### Locating a crystal of a given effective electron mass among crystals of three elements

The target is an effective electron mass of 0.372 mₑ, within 0.020 mₑ, among 16 crystals of three elements. We evaluate the candidates singly with AM05 in Quantum ESPRESSO 7.5. We take the crystal structures as relaxed with PBE and do not relax them again.

From earlier calculations, the minimum direct gap of each candidate is known:

\begin{tabular}{lr}
\hline
candidate & minimum direct gap (eV) \\
\hline
ScIn3O6 (P-3m1) & 1.2 \\
LuYO3 (P3m1) & 4.2 \\
MgHgF4 (Cmmm) & 2.2 \\
CdSO4 (Pmn2\_1) & 3.1 \\
Al4Sb3As (P-43m) & 0.8 \\
Lu2InN3 (Immm) & 1.5 \\
YTaO4 (P2\_1) & 3.4 \\
MgSiN2 (R3m) & 1.5 \\
HfGeO4 (P-4m2) & 1.0 \\
MgZnF4 (Cmmm) & 4.8 \\
ScBi3O6 (P-3m1) & 1.4 \\
HgSO4 (F-43m) & 1.6 \\
Sc2InN3 (Immm) & 1.6 \\
Al3Ga2As5 (I-4m2) & 0.9 \\
PbSO4 (Pmn2\_1) & 4.1 \\
Na2Si2O5 (P4/mmm) & 2.6 \\
\hline
\end{tabular}

Among crystals of three elements, a larger minimum direct gap mostly goes with a larger effective electron mass, according to earlier results. The search uses this to pick the next candidate. For Al3Ga2As5, the first candidate, we obtain an effective electron mass of 0.067 mₑ. The value falls short, so we move to MgHgF4, with a larger minimum direct gap of 2.2 eV. It returns 0.498 mₑ. Too high. The next candidate, HgSO4, has a smaller minimum direct gap (1.6 eV) and yields 0.432 mₑ. A linear estimate from the last two results suggests a minimum direct gap of about 1.1 eV. Among those left, ScIn3O6 is nearest, at 1.2 eV. Its result is 0.227 mₑ. The result falls short of the target. We therefore pick Lu2InN3, whose minimum direct gap is larger at 1.5 eV, and obtain 0.360 mₑ. It is the crystal the search is after, so no further candidate is checked.